## On the biaxial strain in the (0001) plane required for a target mean nearest-neighbour distance in Gd2PSe (R-3m)

This section determines the biaxial strain in the (0001) plane at which the mean nearest-neighbour distance of Gd2PSe (R-3m) reaches 2.873 Å, within 0.001 Å. The answer is obtained from PET-OMat-S calculations in UPET. The available runs are restricted to the settings 0, +0.5, +1 and +1.5 %.

A first calculation at 0 % gives 2.862 Å. The last value was too low. Because stretching a crystal usually moves its atoms apart, the search continued at +1 %, where the value is 2.874 Å. This lies within the tolerance, and the search is complete after two runs.